Adjusting share of In replaced by Al to reach a target mean nearest-neighbour distance in SrLiIn3P4 (P-43m)

At which share of In replaced by Al does the mean nearest-neighbour distance of SrLiIn3P4 (P-43m) come to 2.5572 Å, to within 0.0070 Å? This question is addressed through PBEsol calculations carried out in GPAW. The available settings are limited to 0, 33.3, 66.7 and 100 %, and calculations at intermediate values are not possible.

The initial run was made at 33.3 % and produced 2.5112 Å.

As the value is too low and the direction of the dependence is not yet known, a second run followed at 100 %, with the result 2.4137 Å.

On a straight-line estimate through the last two results, the target lies at about 2 %. The next run was therefore made at 0 %, the nearest possible setting, and gave 2.5613 Å.

The result is within the tolerance, so no further runs are required.